Among 13 films that contain cadmium, I searched for one with an electron affinity of 5.4 eV, within 0.1 eV. The calculations used PBE in VASP, one candidate per run. Each candidate's band gap is known from earlier calculations, as follows:

```
candidate            crystal structure                    film  band gap (eV)
MgCdS2(11-20)                     P3m1                   8.2 Å            2.5
ZnCdTeSe(11-20)                    R3m                  15.3 Å            1.1
Cd4SeS3(11-20)                    P3m1                   8.5 Å            1.8
CdPbSeS(10-10)                  P6_3mc                  10.7 Å            1.5
Cd2SnO4(010)                      Pbam                  15.2 Å            0.5
ZnCdSeS(11-20)                     R3m                   4.1 Å            2.3
Zn4CdSe4S(100)                    Imm2                   8.2 Å            1.8
ZnCdHg2S4(010)                      Cm                   4.1 Å            1.7
CdS(11-20)                    wurtzite                   4.2 Å            2.3
CdHg4Se5(100)                    I-4m2                   6.6 Å            0.7
ZnCdTe2(11-20)                     R3m                   4.5 Å            2.1
Cd3Hg3Te2Se4(11-20)                  –  7 Å, Se at the surface            0.8
Zn2Cd2HgS5(11-20)                  R3m                   8.1 Å            1.5
```

The choice was guided by earlier results for films that contain cadmium. In those, a larger band gap mostly came with a smaller electron affinity.

The first candidate is ZnCdHg2S4(010). Its electron affinity comes out as 4.1 eV. That is too low. So the next candidate has a smaller band gap: Cd2SnO4(010), at 0.5 eV. It gives 5.4 eV. That settles it, after two runs in total.